Which of 12 crystals that contain hafnium has an effective electron mass of 0.461 mₑ, within 0.050 mₑ? To answer this, the effective electron mass of one candidate after another is calculated with PBEsol in VASP.

The table below gives the minimum direct gap of each candidate, taken from earlier calculations.

```
candidate           minimum direct gap (eV)
Ba3Zr2HfO9 (Cmmm)                       3.4
Sc4HfSi2GeO14 (Cm)                      4.5
Sr2ZrHfO6 (Pmm2)                        3.8
SrHfAl2O6 (Imm2)                        4.0
HfPt2SnS8 (C2/m)                        0.8
Sr2HfPbO6 (I4/m)                        2.4
KLaHfTiO6 (Pmm2)                        2.5
Zr3HfSe8 (P-43m)                        0.4
ZrHfGe2O8 (P2)                          3.1
Zr2HfSiO8 (P-4m2)                       1.8
HfSnO3 (R3m)                            2.6
ZrHfC2O8 (I-4m2)                        4.6
```

Among crystals that contain hafnium, a larger minimum direct gap has mostly gone together with a larger effective electron mass in earlier results, and the search uses this as a guide.

Starting with Sr2ZrHfO6, we obtain 0.573 mₑ. The result lies above the target, so the next choice is Ba3Zr2HfO9, with a smaller minimum direct gap of 3.4 eV. This gives 0.470 mₑ. This is the crystal the search was looking for, so no further candidates need to be checked.